## Which of the crystals of four elements has the wanted minimum direct gap

The task is to find, among 10 crystals of four elements, one with a minimum direct gap of 2.7 eV, give or take 0.1 eV. Each candidate is calculated in turn with PBEsol in VASP.

Each candidate's formation energy is already known from past calculations. The table gathers them in one place.

| candidate | structure | formation energy (eV/atom) |
|---|---|---|
| Sr2TaInO6 | C2/m | -2.791 |
| Li4SiGeS6 | P1 | -0.994 |
| Li2TaSbO6 | R-3 | -2.276 |
| BaCaI2F2 | R3m | -2.767 |
| LuCuAsI | P3m1 | -0.551 |
| Sc3Al3Ga2P8 | Cmm2 | -0.600 |
| SrCaLi2H6 | P4/mmm | -0.549 |
| AlCdSbSe | R3m | -0.369 |
| Si2SnCO8 | Immm | -1.558 |
| Al4GaB3As8 | Cm | -0.073 |

For crystals of four elements, the formation energy and the minimum direct gap tend to move in opposite directions. Earlier results show that a higher formation energy mostly means a smaller minimum direct gap. The search follows that hint.

1. Starting with BaCaI2F2, we get 3.5 eV.
2. This is above the target. A candidate with a higher formation energy should help, and Li2TaSbO6 has one, at -2.276 eV/atom. Its result is 3.4 eV.
3. That is too high, so the next candidate should have a higher formation energy. The choice is Si2SnCO8, whose formation energy is -1.558 eV/atom. It gives 2.7 eV.

This crystal is the one the search was looking for.